## Which of the films that contain cobalt has the wanted density of states near the Fermi level?

Exercise: which of 15 films that contain cobalt has a density of states near the Fermi level of 0.48 states/eV per atom, within 0.03 states/eV per atom? The density of states near the Fermi level is calculated with PBEsol in GPAW, one candidate at a time.

From earlier calculations, each candidate has a known mean nearest-neighbour distance. The table gives them.

```
candidate       crystal structure                     film  mean nearest-neighbour distance (Å)
CoRuSi2(001)                 P2_1                    9.1 Å                                 2.33
CoPt(001)                    Pmma                   13.7 Å                                 2.57
Co3Pd2(0001)                    –  10 Å, Pd at the surface                                 2.45
CoPdSn2(10-10)              P-3m1                    6.8 Å                                 2.53
NbCo3(111)             Cu3Au type                    4.1 Å                                 2.42
CaCoAgAs2(100)              I-4m2                    4.1 Å                                 2.43
CoMoGe2(100)                 P2_1                    4.8 Å                                 2.44
TiAlCoCu(110)                Pmm2                    8.7 Å                                 2.41
Ga3Co(100)               P4_2/mnm                   15.5 Å                                 2.35
Mn2Fe3Co5(010)                  –  10 Å, Mn at the surface                                 2.39
CoIr(0001)                      –   8 Å, Ir at the surface                                 2.44
Nb3Co2Mo(110)                Fmm2                    4.2 Å                                 2.46
Al5CoNi(010)                   Cm                    5.6 Å                                 2.37
AlCo(001)                   P2_13                    4.5 Å                                 2.34
NbFeCoSi(110)               F-43m                    6.2 Å                                 2.43
```

To choose, we look at earlier results for films that contain cobalt. There, a higher density of states near the Fermi level mostly goes with a larger mean nearest-neighbour distance.

The search begins with CoMoGe2(100), which gives 1.04 states/eV per atom. We are too high. A crystal with a smaller mean nearest-neighbour distance should help. AlCo(001) has 2.34 Å and gives 0.68 states/eV per atom. Too high. We move to a smaller mean nearest-neighbour distance and choose CoRuSi2(001) (2.33 Å). This gives 0.47 states/eV per atom. This crystal is the one we were looking for.